## Cs2AuPtO6 (Fm-3m): pressure required for a target lattice parameter a

Search over the pressure for Cs2AuPtO6 (Fm-3m), target lattice parameter an 8.231 Å, tolerance 0.020 Å. Method PBE, program Quantum ESPRESSO 7.5. Available settings for the runs: 0, 5, 10, 15 and 20 GPa. No other values can be run.

The first calculation, at 5 GPa, yields 8.334 Å. With the value too high, 10 GPa is taken next, since pressure usually shortens the lattice parameters. Obtained: 8.220 Å. That meets the target 8.231 Å within tolerance. Search stopped after two runs. The interpolated setting for exactly 8.231 Å is about 9.52 GPa.